Which of 9 crystals of space group C2/m has a band gap of 0.70 eV, to within 0.06 eV? We calculate the band gap with rSCAN in GPAW, one candidate at a time. The crystal structures used here had been relaxed beforehand with r2SCAN. Before any calculation, we already know the mean atomic mass of each candidate, as listed below.

```json
[
  {"candidate": "ZrHfSn2S8", "mean atomic mass (u)": 64},
  {"candidate": "Sc3In2N5", "mean atomic mass (u)": 43},
  {"candidate": "ScInCu2O4", "mean atomic mass (u)": 44},
  {"candidate": "Ta2Se5", "mean atomic mass (u)": 108},
  {"candidate": "Y3ScGa2N6", "mean atomic mass (u)": 45},
  {"candidate": "AgPSe2", "mean atomic mass (u)": 74},
  {"candidate": "NaPSe2", "mean atomic mass (u)": 53},
  {"candidate": "HfTaC2", "mean atomic mass (u)": 96},
  {"candidate": "IrSe2", "mean atomic mass (u)": 117}
]
```

To choose the next candidate, we use a trend seen in earlier results for crystals of space group C2/m: where the mean atomic mass is higher, the band gap is mostly smaller. Our first candidate, AgPSe2, has a band gap of 0.22 eV. This is too low, so we turn to a crystal with a lower mean atomic mass: NaPSe2, whose mean atomic mass is 53 u. It gives 0.71 eV. This crystal meets the requirement, which completes the search.